## AlCoCuW (P4mm): strain along [100] under uniaxial stress needed for a given density

At which strain along [100] under uniaxial stress does the density of AlCoCuW (P4mm) reach 10.958 g/cm³, within 0.004 g/cm³? r2SCAN calculations in VASP answer this. The answer is limited to the computed settings, which are -1, 0, +1 and +2 %.

First run: 0 %, giving 10.933 g/cm³. So far the value is too low. It is known that stretching a crystal usually lowers its density. Accordingly -1 % is tried next and yields 10.960 g/cm³. This satisfies the tolerance. No more settings are tried.